This section describes a search for the strain along [0001] under uniaxial stress that brings the volume per atom of BaAlGeH (P3m1) to 21.22 Å³, with a tolerance of 0.01 Å³. All runs use PBEsol in CP2K 2026.2. The available settings are limited to 0, +0.5, +1 and +1.5 %, and no runs are possible at other values.

The search is started at 0 %, where 21.15 Å³ is found. Because stretching a crystal usually gives it more volume and the current value is too low, +1 % is chosen for the next run. It yields 21.30 Å³.

From a linear estimate based on the last two results, the target is expected near +0.47 %. The closest setting that can be used is +0.5 %, where 21.22 Å³ is obtained. With this result inside the tolerance, the search is complete after three runs.